We have 14 crystals that contain silicon. We want one whose band gap is 1.55 eV, give or take 0.20 eV. Candidates are calculated one by one with HSE06@PBE in GPAW. The structures were relaxed beforehand with PBEsol.

The table below gives the known mean atomic mass of each candidate.

| candidate | mean atomic mass (u) |
|---|---|
| Li4Cd2SiGeO8 (Pm) | 30 |
| MgSiSb2 (I-42d) | 74 |
| SiO2 (P4_32_12) | 20 |
| Hf2SiPbO8 (I-4m2) | 60 |
| Hf2SiSnO8 (Pmmn) | 53 |
| Mg2SiO4 (Pbam) | 20 |
| SnSiO4 (P6_3mc) | 35 |
| Si2GeSnO8 (P2/m) | 31 |
| Zn4SiSnO8 (C2/m) | 38 |
| Si2GeSnO8 (Cmmm) | 31 |
| ZrSiGe2O6 (Pmm2) | 36 |
| Si2SnCO8 (P3m1) | 26 |
| Hf3Si3N8 (P-6) | 52 |
| NaSi (C2/c) | 26 |

Earlier results for crystals that contain silicon show a pattern. Those with a higher mean atomic mass mostly have a smaller band gap. This guides our choice.

Start with ZrSiGe2O6. The calculated band gap is 2.75 eV.

This is above the target. Next comes Hf3Si3N8, whose mean atomic mass is higher: 52 u. It gives 3.54 eV.

So Hf3Si3N8 moved us away from the target. The rule of thumb fails here, and the mean atomic mass is not the whole story. The search goes on. A higher mean atomic mass should bring the value down. So we try MgSiSb2, at 74 u. The result is 1.43 eV.

This crystal meets the target of 1.55 eV. The search is complete.